We want the pressure at which HfSnPb2O6 (P4/mmm) has a lattice parameter a of 3.981 Å, with a tolerance of 0.006 Å. Each run is an r2SCAN calculation in VASP. Runs can be done at 0, 5, 10, 15 and 20 GPa, and at no other setting.

Starting at 0 GPa, the calculation gives 4.110 Å.

The next run uses 10 GPa and gives 4.041 Å. This choice follows from two facts: the value so far is too high, and pressure usually shortens the lattice parameters.

A linear estimate from the last two runs puts the target near 18.7 GPa. We use the closest available setting, 20 GPa. It gives 3.985 Å.

This result is within the tolerance, and the search ends after three runs.